Which of 13 crystals of space group I-4m2 has a mean nearest-neighbour distance of 2.45 Å, within 0.02 Å? I worked through them one at a time with PBE+D4 calculations in CP2K. For each candidate I already had the mean atomic mass, shown in this table.

```
candidate  mean atomic mass (u)
Al3Ga2As5                    60
GaIn2As2N                    77
Zn4CdTe5                    101
In5AsP4                      77
Ga3SbAs2                     80
MgZn2S3                      42
K5BaSrSb3                    79
Al3Ga2Sb5                    83
AlGa2Sb2P                    73
In3SbP2                      88
AlGa2As2N                    55
MgZn2O3                      34
AlGa2As2P                    58
```

In earlier results for crystals of space group I-4m2, the ones with a higher mean atomic mass mostly had a larger mean nearest-neighbour distance, which is what I used here.

The first candidate is K5BaSrSb3, and its mean nearest-neighbour distance comes out as 3.59 Å. With the value too high, the next candidate is MgZn2O3, with a lower mean atomic mass (34 u). It yields 1.99 Å. Linearly, the last two results point to a mean atomic mass of about 47 u. The nearest remaining crystal is MgZn2S3 with 42 u. It comes out at 2.36 Å. To bring the value up, AlGa2As2N is chosen for its higher mean atomic mass (55 u). Result: 2.25 Å. That result for AlGa2As2N goes against the trend, so the mean atomic mass alone doesn't decide it. I continued from this point. To bring the value up, Al3Ga2As5 is chosen for its higher mean atomic mass (60 u). Result: 2.45 Å. This crystal is the one I was searching for.